**Searching point defects in crystals that contain hafnium for a target change in volume per atom**

10 point defects in crystals that contain hafnium are candidates. Target change in volume per atom: −1.44 %, within 0.10 %. Each is calculated in turn with rev-vdW-DF2 in VASP. Earlier calculations give the distance to the site's neighbours of each candidate:

\begin{tabular}{lrrr}
\hline
candidate & crystal structure & defect & mean distance to neighbours (Å) \\
\hline
ZrHf2Se4S2 & P3m1 & Sc-doped, cell of 36 atoms & 2.63 \\
ZrHfSe2S2 & P-3m1 & Bi-doped, cell of 24 atoms & 2.73 \\
HfReSe2S2 & P-6m2 & P-doped, +2.4\% biaxial strain in the (0001) plane, cell of 24 atoms & 2.53 \\
HfPt3Te4Se4 & P3m1 & I-doped, cell of 36 atoms & 2.71 \\
HfPtTeSe3 & Pm & 8.33\% I & 2.83 \\
ZrHf4Se10 & P-3m1 & 10\% Sb & 3.03 \\
HfNbTe4 & P-6m2 & 6.25\% As & 2.63 \\
HfSn4Se10 & P-3m1 & 8.33\% Bi & 2.88 \\
HfVS4 & P-3m1 & Cr-doped, cell of 24 atoms & 2.40 \\
ZrHf3Te4Se4 & P3m1 & P-doped, cell of 36 atoms & 2.54 \\
\hline
\end{tabular}

Earlier results for point defects in crystals that contain hafnium show that those with a larger distance to the site's neighbours mostly have a larger change in volume per atom. This guides the choice.

First candidate: HfPtTeSe3 with 8.33% I, change in volume per atom 2.03 %. The result is too high, so P-doped HfReSe2S2 follows, its distance to the site's neighbours smaller at 2.53 Å. Result −1.56 %. Linear estimate from the last two results: distance to the site's neighbours about 2.54 Å. Closest remaining is P-doped ZrHf3Te4Se4, at 2.54 Å, giving −0.55 %. The search ended without a match after three runs. From the results so far and the search rule, the wanted crystal should have a distance to the site's neighbours between 2.53 Å and 2.54 Å, but no untried candidate falls in that range. The closest result was that of P-doped HfReSe2S2, at −1.56 %.